A chosen effective electron mass sought among crystals that contain indium

Calculations with r2SCAN+D3(BJ) in the unnamed code were used to find, among 13 crystals that contain indium, one whose effective electron mass is 0.17 mₑ, within 0.01 mₑ. One candidate was calculated at a time. The table below gives the band gap for each candidate, as obtained in earlier calculations.

```json
[
  {"candidate": "Ga2InN3 (I-4m2)", "band gap (eV)": 1.072},
  {"candidate": "GaIn3Se2S2 (Pm)", "band gap (eV)": 1.046},
  {"candidate": "InS (R-3m)", "band gap (eV)": 1.180},
  {"candidate": "In4Se3S (P3m1)", "band gap (eV)": 0.941},
  {"candidate": "AlGa2InO6 (Cm)", "band gap (eV)": 2.990},
  {"candidate": "ScAlIn2O6 (Cm)", "band gap (eV)": 3.130},
  {"candidate": "LiIn2AgTe4 (I-4)", "band gap (eV)": 1.321},
  {"candidate": "GaIn5Se6 (Cm)", "band gap (eV)": 0.880},
  {"candidate": "In8TeSe6S (Cm)", "band gap (eV)": 0.834},
  {"candidate": "Sc2AlInN4 (Cm)", "band gap (eV)": 1.708},
  {"candidate": "ScInN2 (Pmn2_1)", "band gap (eV)": 1.906},
  {"candidate": "Al2GaInN4 (P-42m)", "band gap (eV)": 2.423},
  {"candidate": "AlGa2In3N6 (Cm)", "band gap (eV)": 1.095}
]
```

In the search, use was made of earlier results for crystals that contain indium, which show that a larger effective electron mass is mostly found together with a larger band gap.

1. The first calculation was done for Sc2AlInN4 and gave an effective electron mass of 0.53 mₑ.
2. Too high a result was obtained, and the next candidate, In8TeSe6S, was picked for its smaller band gap of 0.834 eV. Its result is 0.12 mₑ.
3. A linear estimate from the last two results places the target at a band gap of about 0.941 eV. The nearest remaining candidate is In4Se3S, at 0.941 eV, which gave 0.13 mₑ.
4. Too low a result was obtained, and the next candidate, InS, was picked for its larger band gap of 1.180 eV. Its result is 0.18 mₑ.

The tolerance is met, so this is the crystal that was being looked for.